Matching a wanted electron affinity within a set of sheets that contain selenium

To find a crystal with an electron affinity of 5.245 eV, within 0.080 eV, among 15 sheets that contain selenium, we calculate the electron affinity of the candidates one by one, with PBE in SIESTA 5.4.2. The structures used here were not relaxed with the same method. They had been relaxed earlier with PBEsol.

From earlier calculations we already know the band gap of every candidate. They are collected here.

| candidate | band gap (eV) |
|---|---|
| ZrHf2Se6 | 0.47 |
| ZrSe2 | 0.45 |
| PbSe | 1.27 |
| SnSe | 0.84 |
| SnPbSe2 | 0.96 |
| TaNbSe2S2I4 | 1.41 |
| PtSe2 | 1.50 |
| Zr2Hf4Se11S | 0.50 |
| SnSeS | 1.02 |
| Zr3PtSe8 | 0.28 |
| Hf2TiSe6 | 0.00 |
| ZrPtSe4 | 0.15 |
| Zr2Hf4Se7S5 | 0.68 |
| ZrPt3Se8 | 0.55 |
| ZrHf2SeS5 | 0.98 |

We are guided by earlier results for sheets that contain selenium, in which those with a larger band gap mostly show a smaller electron affinity. The search begins with Zr2Hf4Se11S, whose electron affinity turns out to be 5.044 eV. Since the value is too low, we pick a candidate with a smaller band gap. That is ZrSe2, at 0.45 eV, which yields 5.157 eV. That is too low, so we turn to a crystal with a smaller band gap: Zr3PtSe8, whose band gap is 0.28 eV. It gives 5.133 eV. The result for Zr3PtSe8 moved away from the target, against the rule of thumb, so the band gap is not all that counts. We continue with the search. Since the value is too low, we pick a candidate with a smaller band gap. That is ZrPtSe4, at 0.15 eV, which yields 4.931 eV. Contrary to the rule of thumb, ZrPtSe4 took us further from the target. The band gap alone does not decide the outcome, and we carry on. We are below the target, so we move to a smaller band gap and take Hf2TiSe6 (0.00 eV). The result is 5.191 eV. So this is the crystal in question, and no further candidates need to be checked.